Tuning the volume per atom of WAsI (P-6m2) by pressure

Target: a volume per atom of 19.90 Å³ (within 0.04 Å³) for WAsI (P-6m2). The pressure is varied and each setting is calculated with LDA in SIESTA. Calculations are available only at 0, 1, 2 and 4 GPa.

First run: 0 GPa, giving 20.71 Å³. The value so far is too high. Since pressure lowers the volume per atom, the next run uses 1 GPa, which gives 20.47 Å³. A straight line through the last two runs reaches the target at about 3.4 GPa. The nearest available setting, 4 GPa, gives 19.87 Å³. With this run the target of 19.90 Å³ is reached within the tolerance, after three runs in all.

In the following table, the runs are listed in the order in which they were carried out.

```
pressure (GPa)  volume per atom (Å³)
0                              20.71
1                              20.47
4                              19.87
```